**W (bcc): setting the volume per atom with the biaxial strain in the (001) plane**

The question here is at which biaxial strain in the (001) plane the volume per atom of W (bcc) reaches 15.817 Å³, within 0.030 Å³. We answer it with spline MEAM calculations in LAMMPS. The available settings are limited to -3, -2, -1 and 0 %.

Our first try is at 0 %, which gives 16.203 Å³.

Our current value is too high, and stretching a crystal usually gives it more volume. The search therefore moves to -1 %, which gives 16.009 Å³.

A linear estimate from the last two runs points to about -2.0 %. The nearest setting we can use is -2 %, and it gives 15.814 Å³.

That is within the tolerance, so the search ends here.